# A search over crystals of space group C2/m for a given minimum direct gap

The question here is which of 10 crystals of space group C2/m has a minimum direct gap of 2.50 eV, within 0.20 eV. The minimum direct gap is calculated with rSCAN in VASP 6.6.1, one candidate at a time. The table below lists the volume per atom for each candidate, taken from earlier calculations.

| candidate | volume per atom (Å³) |
|---|---|
| HfSi3O8 | 8.8 |
| AlGaAg2O4 | 10.9 |
| Pb2SeS | 27.8 |
| AlInO3 | 10.8 |
| Na2AlGaO4 | 9.8 |
| YSc6InN8 | 12.0 |
| Mg2C3 | 10.7 |
| Li5TaO5 | 9.7 |
| Si3GeO8 | 8.1 |
| HfTi3O8 | 10.9 |

The choice was guided by earlier results for crystals of space group C2/m, where those with a larger volume per atom mostly had a smaller minimum direct gap.

I started with Na2AlGaO4, which gave 4.98 eV. The value is too high, so the next choice was AlGaAg2O4, whose volume per atom is larger at 10.9 Å³. It came out at 1.68 eV. Since the result is below the target, I moved to a smaller volume per atom and took Mg2C3 (10.7 Å³), which gave 2.61 eV. That matches the target of 2.50 eV within the tolerance, so this is the crystal I was looking for. It took three runs to find it.